At which biaxial strain in the (110) plane does the strain normal to the plane of Ba2ZrTiO6 (Fm-3m) reach 1.1 %, within 0.1 %? This is answered with PBEsol calculations in the unnamed code. Only the following settings can be run: -1.6, -0.8, +0.8 and +1.6 %.

We start at +1.6 % and obtain -1.0 %. So far the result is too low. From physics we know that a crystal that is stretched in a plane usually gets thinner across it. Following that, the next run is at +0.8 %, which gives -0.5 %. A linear estimate through the two latest runs points to about -1.76 %. Taking the nearest setting, -1.6 %, we obtain 1.1 %. This is within the tolerance, so the search stops here.